Screening of films that contain aluminium for a target ionisation energy

The ionisation energy of 13 films that contain aluminium is computed candidate by candidate at the PBE level in Quantum ESPRESSO 7.5 until a value of 5.9 eV within 0.1 eV is obtained.

Below, the candidates are given with the band gap known from earlier calculations.

| candidate | crystal structure | film | band gap (eV) |
|---|---|---|---|
| GaAlN2(100) | – | 10 Å, Al at the surface | 2.331 |
| YScAlN3(100) | C2/m | 14.4 Å | 0.904 |
| GaAlP2(010) | Pmc2_1 | 20.2 Å | 1.372 |
| Al3AsP2(100) | Pmn2_1 | 9.9 Å | 0.967 |
| Al3Ga2As5(11-20) | R3m | 4.1 Å | 1.787 |
| Al2Ga2InSb5(11-20) | R3m | 6.7 Å | 0.150 |
| Al2PN(11-20) | R3m | 5.2 Å | 0.848 |
| AlGa2P3(100) | Cmc2_1 | 5.8 Å | 1.219 |
| LiAlO2(11-20) | R-3m | 5.7 Å | 3.513 |
| Al4GaP5(11-20) | R3m | 7.8 Å | 1.387 |
| ScAlInN3(11-20) | P3m1 | 9.4 Å | 0.374 |
| Al4GaAs5(11-20) | R3m | 8.1 Å | 1.131 |
| Al2Ga2SiO8(001) | C2/m | 15.0 Å | 1.708 |

In previous results for films that contain aluminium, the band gap and the ionisation energy tend to rise together, so a larger band gap is taken to indicate a higher ionisation energy when candidates are selected. A value of 3.3 eV is obtained for YScAlN3(100), the first candidate. The value falls short of the target, so a candidate with a larger band gap is chosen. For GaAlN2(100) (2.331 eV), 5.9 eV is obtained. This result is within the tolerance, so this crystal was identified as the one sought.